At which pressure does the lattice parameter a of Ir (hcp) come to 2.6979 Å, within 0.0020 Å? We determine this with r2SCAN in GPAW. Only the settings 0, 5, 10, 15 and 20 GPa are open to calculation.

A first calculation at 0 GPa gives 2.7331 Å.

The current result is too high. It is known that pressure usually shortens the lattice parameters. The search accordingly steps to 5 GPa, where the value becomes 2.7206 Å.

From a linear estimate through the last two runs, the target lies at about 14.1 GPa. The closest setting we can use is 15 GPa, which gives 2.6978 Å.

The value falls within the tolerance, and the search concludes here.